Using PET-OMat-S+D3(BJ) in UPET, the longitudinal speed of sound was computed candidate by candidate to find, among 11 crystals that contain gallium, one at 3.67 km/s within 0.09 km/s. Values of the mean nearest-neighbour distance from earlier calculations were available for all candidates and are given below.

```
candidate     structure  mean nearest-neighbour distance (Å)
Al4GaAs4P           R3m                                 2.42
Ga5InP6              Cm                                 2.37
AlGa4InSb6           R3                                 2.67
Ga2InSb3           P3m1                                 2.68
Ga2In2Sb2AsP         Pm                                 2.51
YAlGa2N4            I-4                                 1.97
Ga3BSbAs3            Cm                                 2.31
GaInN2             P3m1                                 2.00
GaIn2P3           I-4m2                                 2.46
Ga3In2P5            R3m                                 2.39
AlGa2In2AsP4         Cm                                 2.41
```

Among crystals that contain gallium, a larger mean nearest-neighbour distance had mostly gone with a lower longitudinal speed of sound in earlier results, and this was used to select the next candidate.

The first candidate was AlGa2In2AsP4, with a calculated longitudinal speed of sound of 5.32 km/s.

The result exceeded the target, so a candidate with a larger mean nearest-neighbour distance was calculated next. For Ga2InSb3, with 2.68 Å, the result was 3.71 km/s.

This value fell within the tolerance, so the crystal was accepted and the search was concluded.